# Determination of the strain along [010] under uniaxial stress that sets the density of BiSbO4 (Cmmm)

Question: at which strain along [010] under uniaxial stress does the density of BiSbO4 (Cmmm) reach 7.477 g/cm³, within 0.007 g/cm³? Calculations with TPSS in VASP are used to answer it. Runs are possible only at the following settings: 0, +0.8, +1.6 and +2.4 %.

Starting point: 0 %, with a result of 7.521 g/cm³. The current value is too high. Since stretching a crystal usually lowers its density, the next run moves to +0.8 %, which gives 7.473 g/cm³. That lies within the tolerance, so no further run is needed. Total: two runs. By interpolation, the value would equal 7.477 g/cm³ exactly at about +0.733 %.